Which biaxial strain in the (100) plane gives the wanted density for HfTiNi2Sn2 (Pmn2_1)

To find the biaxial strain in the (100) plane that gives HfTiNi2Sn2 (Pmn2_1) a density of 8.739 g/cm³ (within 0.030 g/cm³), I ran UPET 0.3.1 with PET-MAD-S 1.6 at several settings. The calculations can only be done at 0, +1.5, +3 and +4.5 %, so those are the values to pick from.

The first run, at +1.5 %, gave 8.799 g/cm³.

The value so far is too high. We know that stretching a crystal usually lowers its density. So I tried +3 % next. It gives 8.636 g/cm³. No setting hits the target. +1.5 % and +3 % sit next to each other, and 8.739 g/cm³ falls between their results. Neither is close enough. The best is +1.5 % at 8.799 g/cm³. Linear interpolation puts the target at about +2.1 %.